The aim was to find, among 10 crystals that contain magnesium, a crystal whose volume per atom equals 27.5 Å³ to within 0.7 Å³. Each candidate was calculated in turn using BEEF-vdW in VASP.

The candidates and their known mean atomic masses are listed in the table below.

```
candidate    structure  mean atomic mass (u)
MgS           P4_2/mnm                  28.2
MgSn3C4N8         R-3m                  33.8
Mg2C3             Pnnm                  16.9
Mg2ZnC3N6         C2/m                  19.5
MgO                R3m                  20.2
MgBeSi2As4         I-4                  48.6
MgBePb2As4         I-4                  93.4
MgSnPbTe3         P3m1                 122.2
MgZnTeSe            Cc                  74.1
Mg2Sc2Te2S3      P-3m1                  54.4
```

For crystals that contain magnesium, previous calculations indicate that those with a higher mean atomic mass mostly also have a larger volume per atom, and the next candidate was chosen on this basis.

The first candidate, MgO, gave a volume per atom of 12.3 Å³.

Since the value was too low, MgBePb2As4 was calculated next, its mean atomic mass of 93.4 u being higher. The result was 27.4 Å³.

As the value lies within the tolerance, this is the crystal sought, found after two runs.